The search covers 13 films with (100) faces, with a target ionisation energy of 7.346 eV and a tolerance of 0.200 eV. Calculations are made with PBE in GPAW, one candidate at a time. The table below lists the band gap of every candidate, as obtained in earlier calculations.

```
candidate       crystal structure              film  band gap (eV)
YSc4N5(100)                  C2/m             9.4 Å          0.651
Ge5Sn(100)                   C2/m  12.5 Å, H-capped          0.171
TiO2(100)                  rutile            13.9 Å          2.207
Ba3SrBi2(100)                Immm            10.6 Å          0.171
MgSiN2(100)                Pna2_1            13.3 Å          2.190
LaCuTeO(100)               P4/nmm             8.4 Å          1.192
Zn2CdS3(100)                I-4m2             3.9 Å          2.351
Pb5SeS4(100)                 C2/m            12.3 Å          0.977
HfTiO4(100)                  Pmma             3.9 Å          2.753
Mg2Ti3O8(100)                C2/m             4.9 Å          2.830
MgNb2O6(100)              P-42_1m             9.5 Å          3.102
Sr2MgB2O6(100)               C2/m             4.0 Å          2.563
CaLaAlO4(100)                I4mm             5.6 Å          2.056
```

Earlier results for films with (100) faces show that those with a larger band gap mostly have a higher ionisation energy. This is used to guide the choice of candidates. For Sr2MgB2O6(100), the first candidate, the ionisation energy comes out as 4.070 eV. This is too low, so a crystal with a larger band gap is taken next: MgNb2O6(100), with 3.102 eV. It gives 7.739 eV. The linear estimate based on the last two results is a band gap of 3.044 eV. Mg2Ti3O8(100), with 2.830 eV, is the closest candidate left, and 5.384 eV is obtained. The search is recorded as unsuccessful after three runs. The band gap of the wanted crystal should lie between 2.830 eV and 3.102 eV, as inferred from the results and the rule that guided the search. Among the untried candidates, none has a band gap in that range. Of the computed crystals, MgNb2O6(100) came closest, at 7.739 eV.